At what biaxial strain in the (110) plane does the band gap of PbTiO3 (P4mm) reach 1.76 eV, to within 0.01 eV? This is answered with a series of PBE calculations in Quantum ESPRESSO. Calculations can be carried out only at -3.6, -2.4, -1.2 and 0 %, so any answer is restricted to these settings.

We start at 0 %, which gives 1.98 eV.

The first run used a setting at the end of the available range, and its result was too high. Only settings on one side therefore remain, and the next to try is -2.4 %, which gives 1.86 eV.

A linear estimate from the last two results puts the target at roughly -4.4 %, so the next run is at -3.6 %. It gives 1.76 eV.

This meets the target of 1.76 eV within the tolerance, which concludes the search.